Among 10 crystals that contain sulfur, the aim is one with a volume per atom of 14.2 Å³, give or take 0.5 Å³. The volume per atom is calculated with B3LYP in VASP for one candidate after another. Already on hand for all candidates is the mean atomic mass, given below.

```
candidate	structure	mean atomic mass (u)
CdS	rock salt	72.2
WS	CsCl type	108.0
BaS	rock salt	84.7
ScS	rock salt	38.5
EuS	rock salt	92.0
BeS	zinc blende	20.5
PbS	WC type	119.6
CdS	wurtzite	72.2
PbS	rock salt	119.6
ZnS	zinc blende	48.7
```

A useful pattern holds for crystals that contain sulfur in earlier results: a higher mean atomic mass mostly comes with a larger volume per atom.

1. The first candidate is BaS, and its volume per atom comes out as 34.7 Å³.
2. Above the target, then. Next in line is BeS, chosen for its lower mean atomic mass of 20.5 u, and it gives 14.7 Å³.

This is the crystal the search was looking for, found after two runs.